### Biaxial strain in the (0001) plane needed to reach a target band gap in Li2MgMn3O8 (R-3m)

The task is to find the biaxial strain in the (0001) plane at which Li2MgMn3O8 (R-3m) has a band gap of 0.807 eV, to within 0.008 eV. The calculations use PBEsol in SIESTA. The crystal structures were relaxed beforehand with PBE, a different method from the one used for the values here. The runs were limited to -2.4, -1.6, -0.8 and 0 %, and any answer has to be chosen from among these settings.

A first calculation at -2.4 % yields 0.694 eV.

Run one used an extreme setting and fell short of the target. With only one direction left to try, -0.8 % came next and gave 0.803 eV. This meets the target within the tolerance, and the search stops after two runs.